Setting the lattice parameter a of TiB2 (P6/mmm) by adjusting the share of Ti replaced by Hf

I ask at which share of Ti replaced by Hf the lattice parameter a of TiB2 (P6/mmm) reaches 3.1078 Å, within 0.0050 Å, and answer this with LDA calculations in Quantum ESPRESSO. The settings available to me were 0, 25, 50, 75 and 100 %, and I have no results in between.

I start at 25 % and obtain 3.0263 Å. The value lies below the target. With only one point I cannot tell the direction, so I try 50 % next and obtain 3.0540 Å. Following a straight line through the last two runs, the target should lie near 99 %. The nearest available setting, 100 %, gives 3.1050 Å. The result agrees with 3.1078 Å within the tolerance, which concluded the search. In total I made three runs.

The table below lists all runs described above, in the order in which I performed them.

```
share replaced (%)   a (Å)
25                  3.0263
50                  3.0540
100                 3.1050
```